We searched 13 crystals that contain gallium for a formation energy of −0.18 eV/atom (within 0.04 eV/atom). The formation energy of each candidate was computed in turn with LDA in Quantum ESPRESSO 7.5.

The volume per atom of each candidate is known from earlier calculations and is listed below.

```
candidate,volume per atom (Å³)
Ga5InP4 (R3m),20.8
ZnAlGaSe4 (I-4),22.7
RbGaCuAs2 (P-4m2),24.9
Sc2AlGa2InN6 (C2),10.1
Ga4SbAs2P (R3m),22.8
Al2Ga2PN3 (Pmm2),12.5
Ga5PbP4 (R3m),21.2
MgGa5P4 (R3m),20.9
GaCo (CsCl type),11.1
AlGa6InAs6P2 (Cm),22.1
LiGaO2 (P4/mmm),8.0
GaSi (zinc blende),21.1
Mn2CrGaN (P4/mmm),10.2
```

Earlier results for crystals that contain gallium show that those with a larger volume per atom mostly have a higher formation energy, and we use this to guide the choice among them.

First in line is Sc2AlGa2InN6. Its formation energy is −1.09 eV/atom.

Since the value is too low, the next candidate should have a larger volume per atom. We chose Ga5InP4, with 20.8 Å³, and found −0.27 eV/atom.

Drawing a straight line through the last two points, we expect the target at a volume per atom of roughly 22.0 Å³. AlGa6InAs6P2, at 22.1 Å³, is the nearest of those remaining and gives −0.32 eV/atom.

Contrary to the rule of thumb, AlGa6InAs6P2 takes us further from the target. The volume per atom evidently does not decide everything, and the search goes on. Being below the target, this calls for a candidate with a larger volume per atom. Ga4SbAs2P, at 22.8 Å³, gives −0.24 eV/atom.

The result falls short of the target, which points to a larger volume per atom. We therefore take RbGaCuAs2 (24.9 Å³) and obtain −0.19 eV/atom.

This is within the tolerance of the target value, so this crystal is the one we were looking for, found after five runs.